Using SevenNet 0.13.0 with SevenNet-l3i5, we calculate the density of 9 crystals that contain yttrium one at a time until one comes within 0.05 g/cm³ of 5.29 g/cm³.

The candidates and their known mean atomic mass are as follows.

| candidate | structure | mean atomic mass (u) |
|---|---|---|
| Y3TiN4 | Pm-3m | 46 |
| La2YAlO6 | Pm | 49 |
| CsYSn2O6 | I-42m | 56 |
| YGaN2 | P-4m2 | 47 |
| YAlPd | P-62m | 74 |
| Ba2YCu3O8 | P4/mmm | 49 |
| YNbO4 | I4_1/a | 41 |
| YN | rock salt | 51 |
| YNi | Pnma | 74 |

Earlier work on crystals that contain yttrium suggests a helpful rule for them: where the mean atomic mass is higher, the density is mostly higher as well. This guides the choice.

The search opens with CsYSn2O6, and its density is 6.56 g/cm³.

That is too high, so we turn to a crystal with a lower mean atomic mass: YNbO4, whose mean atomic mass is 41 u. It gives 5.29 g/cm³.

This crystal fits the target of 5.29 g/cm³, which ends the search.